One candidate at a time, PBE runs in SIESTA look for a crystal among 10 crystals of space group P2/m with a degree of spin polarisation near the Fermi level of 42.5 %, within 3.0 %. The table gives the known mean atomic mass for every candidate.

```
candidate  mean atomic mass (u)
Fe2CoCu                   58.54
FeNiPdPt                 104.01
CoCu2Ag                   73.47
MnNi2Pt                   91.85
Ti2FeMo                   61.88
FeCoNiPt                  92.14
NaCrWS4                   55.30
FeMo3N4                   49.97
Cd2FeAgO4                 56.57
Hf2TiCrN4                 64.11
```

For crystals of space group P2/m, earlier results suggest that the degree of spin polarisation near the Fermi level is mostly higher where the mean atomic mass is higher, so the choice follows the mean atomic mass.

Starting with FeNiPdPt, the calculated degree of spin polarisation near the Fermi level is 66.8 %. To come down, the next choice is MnNi2Pt, whose mean atomic mass of 91.85 u is lower. It gives 41.2 %. The result meets the target of 42.5 %, which ends the search with this crystal.